Isotropic strain required for a target minimum direct gap of SiC (zinc blende)

The isotropic strain is sought at which SiC (zinc blende) has a minimum direct gap of 4.93 eV within 0.01 eV. Each run is an r2SCAN calculation in the unnamed plane-wave code. Runs can be performed at 0, +0.5, +1, +1.5, +2, +2.5 and +3 % and at no other setting.

First run: +0.5 %, with 5.03 eV.

This is too high, and one run does not show which way to go, so a second run follows at +1.5 %. It gives 4.99 eV.

A straight line through the last two runs reaches the target at about +3.00 %. The nearest available setting, +3 %, gives 4.93 eV.

The target 4.93 eV is met within the tolerance, which ends the search after three runs.